For Na4SeS (P4/mmm), the biaxial strain in the (001) plane was sought at which the density equalled 2.45 g/cm³ to within 0.01 g/cm³. The runs used LDA in CP2K. Only the settings -2, -1, 0, +1 and +2 % were available for the runs.

The search began at 0 %, which gave 2.42 g/cm³. The run left the value too low. As stretching a crystal usually lowers its density, the setting was moved to -2 %, and the result was 2.49 g/cm³.

From the last two runs, a linear estimate placed the target near -0.9 %. The nearest available setting, -1 %, gave 2.45 g/cm³. The tolerance was met at this point, and the search ended.

The complete set of runs, in the order they were submitted, is given in the table that follows.

| strain (%) | density (g/cm³) |
|---|---|
| 0 | 2.42 |
| -2 | 2.49 |
| -1 | 2.45 |